We have 12 crystals that contain germanium to choose from. We want one with a formation energy of -0.8116 eV/atom, give or take 0.0900 eV/atom. Each candidate is calculated in turn with PBEsol in the unnamed code. We already know the volume per atom of each candidate from earlier calculations:

```
candidate   structure  volume per atom (Å³)
Si3Ge2SnN8         Cc                  12.1
Si2Ge3C          P3m1                  18.2
Li2GeF6          P321                  10.5
GeSb2Te4        I-4m2                  30.7
SiGeO4          F-43m                  18.9
Si3GeC4            Cm                  10.7
Ge6Te3SeS2       Pmmm                  23.0
Ti6SiGe2        P-62m                  15.7
ZrSi3Ge2N8         Cc                  12.2
Si3Ge3N8           Cc                  11.5
HfSi3Ge2N8         Cc                  12.1
Mg2Ge3           C2/m                  19.0
```

Earlier results for crystals that contain germanium link the two properties: a larger volume per atom mostly comes with a higher formation energy. This holds for crystals that contain germanium, and we use it to guide the choice.

Our first calculation is for GeSb2Te4. It gives -0.0060 eV/atom. The result is too high. We move to a smaller volume per atom and take Ge6Te3SeS2 (23.0 Å³). It gives -0.1001 eV/atom. Too high. The next candidate should have a smaller volume per atom. We choose Si2Ge3C, whose volume per atom is 18.2 Å³, and get 0.3950 eV/atom. For Si2Ge3C, the value went the wrong way. The rule of thumb did not hold here. The volume per atom is only part of the story, so we continue. We are above the target. So we look for a smaller volume per atom. Li2GeF6, at 10.5 Å³, gives -2.7586 eV/atom. From the last two results, a straight line points to a volume per atom of roughly 15.3 Å³. We take Ti6SiGe2, with 15.7 Å³, as the closest. It gives -0.7204 eV/atom. This is too high, so we go to a crystal with a smaller volume per atom. That is ZrSi3Ge2N8, with 12.2 Å³. Its result is -0.8428 eV/atom. So the search ends here, after six runs. This is the crystal we wanted.